For ZrTiO4 (P-4m2), I searched for the pressure that gives a volume per atom of 10.18 Å³, within 0.02 Å³. The runs used PET-OMAD-S in UPET. The runs are limited to 0, 2, 4 and 8 GPa.

At 2 GPa, the first result is 10.27 Å³. The current value is too high. The relevant fact here is that pressure lowers the volume per atom. Following it, the next setting is 4 GPa. That run gives 10.17 Å³. This is close enough to 10.18 Å³. The search ends after two runs.